At what strain along [0001] under uniaxial stress does the basal-plane product of resistivity and mean free path of WC (WC type) come to 20.8 ×10⁻¹⁶ Ω m² within 0.6 ×10⁻¹⁶ Ω m²? I determined this with PBEsol calculations in the unnamed code. The available runs cover -2.4, -1.2, 0, +1.2 and +2.4 % and nothing in between.

The first run, at 0 %, gives 23.5 ×10⁻¹⁶ Ω m².

Since the result is too high and one point gives no direction, I add a run at -2.4 %. It gives 19.3 ×10⁻¹⁶ Ω m².

Drawing a straight line through the last two results puts the target at about -1.5 %. At -1.2 %, the nearest setting I can use, the result is 21.0 ×10⁻¹⁶ Ω m².

That is close enough, so no further runs were needed.